### Finding the biaxial strain in its plane that gives BiSbSe3 (single layer) the wanted mean nearest-neighbour distance

Target: a mean nearest-neighbour distance of 2.8306 Å for BiSbSe3 (single layer), within 0.0008 Å, to be reached by adjusting the biaxial strain in its plane. Runs use PET-OMAD-S+D3(BJ) in UPET. Runs are possible only at 0, +0.75, +1.5 and +2.25 %.

Starting at 0 %: 2.8256 Å.

Current result too low, and stretching a crystal usually moves its atoms apart, so the search moves to +1.5 %. Result: 2.8360 Å.

Drawing a straight line through the last two results puts the target near +0.72 %. Next run at +0.75 %, the nearest available, gives 2.8308 Å.

Target reached within the tolerance after three runs, so no further runs are needed.